Finding a crystal with a target maximum zone-centre phonon frequency without LO shift among crystals that contain indium

Which of 11 crystals that contain indium has a maximum zone-centre phonon frequency without LO shift of 250.6 cm⁻¹, within 30.0 cm⁻¹? We calculate the maximum zone-centre phonon frequency without LO shift one candidate at a time with PET-OMat-S in UPET. For each candidate, the mean nearest-neighbour distance is known from earlier calculations and is shown below.

```
candidate            mean nearest-neighbour distance (Å)
In4Se3S (Pm-3m)                                     2.94
InNi3AuBi (P3m1)                                    2.66
Sc5In2N7 (R-3m)                                     2.28
Y2ScInN4 (P2/m)                                     2.35
Al2In4Sb3N3 (Cm)                                    2.28
Al5In3Bi2Sb4P2 (Cm)                                 2.61
GaInN2 (P-4m2)                                      2.04
YScInN3 (Imm2)                                      2.31
InAlSb2 (R3m)                                       2.74
YMgInAu (F-43m)                                     3.07
Sc3In4BN8 (P3m1)                                    2.03
```

For crystals that contain indium, earlier results link a larger mean nearest-neighbour distance to a lower maximum zone-centre phonon frequency without LO shift in most cases. Candidates are picked with this in mind.

Starting with Al2In4Sb3N3, we obtain 840.2 cm⁻¹. This is too high, so the next candidate has a larger mean nearest-neighbour distance: In4Se3S, with 2.94 Å. It gives 132.8 cm⁻¹. Linear estimate from the last two results: a mean nearest-neighbour distance of about 2.83 Å. The nearest remaining candidate, InAlSb2 at 2.74 Å, gives 295.2 cm⁻¹. Status: no match found. The rule guiding the search, together with the results so far, puts the required mean nearest-neighbour distance between 2.74 Å and 2.94 Å. None of the candidates not yet computed lies there. Closest result: InAlSb2, with 295.2 cm⁻¹.